# Determination of the biaxial strain in the (110) plane at which SiC (zinc blende) attains a specified mean nearest-neighbour distance

At which biaxial strain in the (110) plane does the mean nearest-neighbour distance of SiC (zinc blende) come to 1.883 Å, to within 0.003 Å? This is answered here by PBEsol+D3(BJ) calculations using Quantum ESPRESSO 7.5. Runs are limited to the following settings: -3, -1.5, 0, +1.5 and +3 %.

The first run, at +3 %, gives 1.893 Å.
Because stretching a crystal usually moves its atoms apart, a value that is too high indicates on which side the search should continue. Accordingly, +1.5 % is tried next, and 1.884 Å is obtained.
The result agrees with the target, 1.883 Å, to within the tolerance. The search is therefore stopped.